## Screening crystals of four elements by net spin moment per atom

I look among 8 crystals of four elements for one with a net spin moment per atom of 0.19 μB within 0.03 μB, calculating each candidate in turn with PBEsol in Quantum ESPRESSO. For each candidate, the density of states near the Fermi level is available from earlier calculations:

| candidate | DOS within 0.2 eV of the Fermi level (states/eV per atom) |
|---|---|
| MnFeMo4B4 (P4/m) | 0.5 |
| LaScCoO4 (I4mm) | 0.2 |
| Fe2Ni4PdPt (Pmmm) | 0.8 |
| ZnCo3Ni3Pd (P4mm) | 1.2 |
| Sr2MgOsO6 (Fm-3m) | 0.4 |
| TaCoNiRu (Pmmm) | 0.9 |
| TiCdH3F3 (Pmmm) | 0.1 |
| TiCoCu2Se4 (I-42m) | 0.5 |

Among crystals of four elements, those with a higher density of states near the Fermi level have mostly shown a larger net spin moment per atom in earlier results. I relied on this when selecting candidates.

For Fe2Ni4PdPt, the first candidate, I get 1.18 μB. To bring the value down, I pick TiCdH3F3, with a lower density of states near the Fermi level (0.1 states/eV per atom), and get 0.05 μB. A straight line through the last two results puts the target at a density of states near the Fermi level of about 0.2 states/eV per atom. Of the remaining candidates, LaScCoO4 comes nearest (0.2 states/eV per atom), and it gives 0.14 μB. A linear estimate from the last two results points to a density of states near the Fermi level near 0.3 states/eV per atom. The closest remaining candidate is Sr2MgOsO6, at 0.4 states/eV per atom, which gives 0.18 μB. Sr2MgOsO6 meets the target with 0.18 μB, after four runs.